**Search over pressure for a given minimum direct gap of Sc2AlGaO6 (R3)**

The aim is to find the pressure at which the minimum direct gap of Sc2AlGaO6 (R3) reaches 5.006 eV, within 0.009 eV. This is determined from PBE calculations in SIESTA 5.4.2. The calculations use geometries relaxed earlier with PBEsol. No runs can be made at settings other than 0, 2.5, 5, 7.5 and 10 GPa.

The search begins at 0 GPa, which gives 4.830 eV. Starting from an extreme setting gave a value that is too low. That leaves settings on one side only, and the next run, with 5 GPa, gives 4.965 eV. The linear estimate from the last two runs is about 6.5 GPa. The closest setting that can be run is 7.5 GPa, and it gives 4.987 eV. A straight line through the last two runs reaches the target at about 9.7 GPa. The nearest available setting is 10 GPa, which gives 5.009 eV. With this result the target of 5.006 eV is met within the tolerance, after four runs in total.